The search covers 8 zinc-doped crystals that contain phosphorus, looking for a maximum gap near the Fermi level of 1.55 eV give or take 0.04 eV. Each candidate is calculated in turn, with PBE in GPAW.

Values of change in volume per atom for the candidates come from earlier calculations and are given below.

| candidate | crystal structure | defect | change in volume (%) |
|---|---|---|---|
| AlInP2 | R3m | Zn-doped, cell of 28 atoms | −1.968 |
| AlIn2AsP2 | P3m1 | Zn-doped, +1.5% biaxial strain in the (0001) plane, cell of 24 atoms | −0.334 |
| Li3PSe4 | I-42m | Zn-doped, cell of 32 atoms | 0.081 |
| AlCuGe2P4 | I-4 | Zn-doped, cell of 32 atoms | −0.202 |
| Al2AsP | P3m1 | Zn-doped, cell of 36 atoms | −0.174 |
| Al3In3As5P | P3m1 | Zn-doped, cell of 36 atoms | −0.295 |
| Al2In2AsP3 | R3m | Zn-doped, cell of 32 atoms | −0.174 |
| Al4As3P | P-43m | Zn-doped, cell of 32 atoms | −0.102 |

Among zinc-doped crystals that contain phosphorus, a larger change in volume per atom has mostly gone with a larger maximum gap near the Fermi level in earlier results. The search uses this as a guide, within zinc-doped crystals that contain phosphorus.

1. For Zn-doped Al2In2AsP3, the first candidate, the maximum gap near the Fermi level is 1.08 eV.
2. The result falls short. Choosing a larger change in volume per atom leads to Zn-doped Li3PSe4 (0.081 %), which gives 1.64 eV.
3. Joining the last two points with a straight line gives a change in volume per atom near 0.040 %. Zn-doped Al4As3P, with −0.102 %, is nearest among the rest and gives 1.32 eV.

The search ended without a match. The results so far and the rule guiding the search put the change in volume per atom of the wanted crystal between −0.102 % and 0.081 %. No untried candidate falls in that range. The closest result was that of Zn-doped Li3PSe4, at 1.64 eV.